Tuning the volume per atom of Fe3CoNi2 (Pmmm) by pressure

Calculations with PBE, run in the unnamed plane-wave code, were set up to find the pressure at which the volume per atom of Fe3CoNi2 (Pmmm) reached 11.192 Å³, give or take 0.020 Å³. Only a fixed set of settings was available for the simulations: 0, 2.5, 5 and 7.5 GPa.

Starting at 0 GPa, the calculation returned 11.331 Å³. With the current value too high, the search drew on a basic fact: pressure lowers the volume per atom. Following it, the next run was made at 2.5 GPa and gave 11.187 Å³. This result fell within the tolerance, so no further runs were needed. In all, the search took two runs.